The search covers 10 crystals of the Cu3Au type, with a target density of 21.9 g/cm³ and a tolerance of 0.3 g/cm³. The density of one candidate at a time is calculated with MACE-MPA-0 in MACE.

The candidates and their known mean atomic mass are as follows.

| candidate | mean atomic mass (u) |
|---|---|
| NbFe3 | 65 |
| LaPb3 | 190 |
| AgPd3 | 107 |
| PtIr3 | 193 |
| TaRu3 | 121 |
| LaSn3 | 124 |
| ZnNi3 | 60 |
| NbW3 | 161 |
| Rb3Sr | 86 |
| LaGe3 | 89 |

As a guide, earlier data on crystals of the Cu3Au type show that the density is mostly higher for those whose mean atomic mass is higher.

For LaSn3, the first candidate, the density comes out as 7.4 g/cm³.

Since the value falls short of the target, a crystal with a higher mean atomic mass is chosen next. This is PtIr3, at 193 u, which gives 22.0 g/cm³.

This lies inside the tolerance, which identifies this crystal as the one sought.